# A search over the biaxial strain in the (0001) plane for a wanted volume per atom of Si2GeC (P3m1)

At which biaxial strain in the (0001) plane does the volume per atom of Si2GeC (P3m1) reach 15.26 Å³, within 0.02 Å³? This is answered by calculations with PET-OMat-S in UPET 0.3.1. Calculations are available only at the following settings: -1, -0.5, 0, +0.5 and +1 %.

We begin at 0 %, which yields 15.36 Å³. The present result is too high, and stretching a crystal usually gives it more volume. This points to -0.5 % as the next setting. There the value comes out at 15.26 Å³. The result lies close enough to the target of 15.26 Å³, and the search stops after two runs.